This entry records a search for the strain along [0001] under uniaxial stress at which ZnPbSeS (P3m1) has a band gap of 0.373 eV, to within 0.020 eV. All runs use PBEsol in GPAW 26.7.0. Prior to these calculations, all structures had been relaxed using rev-vdW-DF2. The accessible settings are limited to -1.5, 0, +1.5 and +3 %, and the answer is therefore confined to these values.

The series began at 0 %, with a result of 0.255 eV. As the value is too low and the direction is not yet known, a second point was calculated at +3 %. The result was 0.465 eV. A linear estimate from the last two results places the target near +1.7 %. The run at +1.5 %, the closest setting available, gave 0.360 eV. The result agrees with the target of 0.373 eV within the tolerance, so no further runs are needed. The search took three runs.